**Which of the crystals that contain lanthanum has the desired Debye temperature?**

Which of the 12 crystals that contain lanthanum has a Debye temperature within 10.0 K of 500.3 K? I calculated the candidates in turn with PET-OMAD-S, using UPET.

For guidance, the table gives the known mean atomic mass of every candidate.

| candidate | structure | mean atomic mass (u) |
|---|---|---|
| LaIr2 | cubic Laves | 174.45 |
| NaLaO2 | R-3m | 48.47 |
| LaSc2AlN4 | P2/m | 38.98 |
| CsLaSe2 | R-3m | 107.44 |
| La3ScP4 | Pm-3m | 73.20 |
| LaN | rock salt | 76.46 |
| LaYPt4Si4 | Cmmm | 112.05 |
| LaY2Se3 | Immm | 92.27 |
| LaY3S4 | Pm-3m | 66.73 |
| LiLaGeP2 | Pmmm | 56.09 |
| LaNi2P2 | I4/mmm | 63.65 |
| La4P3Se | Pm-3m | 90.94 |

Among crystals that contain lanthanum, a higher mean atomic mass has generally gone together with a lower Debye temperature in earlier results. The selection here is guided accordingly.

1. For the first candidate, La4P3Se, the Debye temperature comes out as 216.8 K.
2. Since the result is below the target, I chose a crystal with a lower mean atomic mass, namely LaSc2AlN4 (38.98 u), which gave 560.4 K.
3. Draw a straight line through the last two points. It reaches the target at a mean atomic mass of roughly 48.07 u. NaLaO2, at 48.47 u, is the closest match left. It gives 495.1 K.

This is the crystal in question, and the search ends after three runs.